### Adjusting the pressure to reach a target volume per atom in Ti4FeS8 (C2/m)

The question was at which pressure the volume per atom of Ti4FeS8 (C2/m) comes to 16.075 Å³, within 0.080 Å³. I answered it by calculations with r2SCAN in VASP. The calculations can only be carried out at 0, 2.5, 5 and 10 GPa, so the answer is limited to these settings.

The first run, at 0 GPa, gave 16.999 Å³. With the result too high, I relied on the fact that pressure lowers the volume per atom. That points towards 2.5 GPa, which gave 16.512 Å³. A linear estimate from the last two runs places the target at about 4.7 GPa. I ran the nearest available setting, 5 GPa, and obtained 16.094 Å³. As this is within the tolerance, no further runs were needed. The search took three runs in total.

For completeness, the table below gives every run, in the order in which it was carried out.

```
pressure (GPa)  volume per atom (Å³)
0                             16.999
2.5                           16.512
5                             16.094
```